**Finding the strain along [100] under uniaxial stress at which Ba3SrSn4O12 (Pmm2) attains a chosen minimum direct gap**

The aim here is to find at which strain along [100] under uniaxial stress the minimum direct gap of Ba3SrSn4O12 (Pmm2) comes to 1.078 eV, within 0.010 eV. I answer this with PBE+D3(BJ) calculations in SIESTA 5.4.2. Before these calculations, I had relaxed all structures with PBEsol. Calculations can be carried out only at the following settings: -2.4, -1.2, 0, +1.2 and +2.4 %.

I started the search at 0 %, which gave 1.137 eV.

The result is too high, but one point cannot show the direction of change, so I added a run at +2.4 %. This gave 1.001 eV.

A linear estimate from the last two runs places the target near +1.0 %. I therefore ran at +1.2 %, the closest setting available, and obtained 1.075 eV.

This is close enough to 1.078 eV to fall within the tolerance, so no further runs were needed.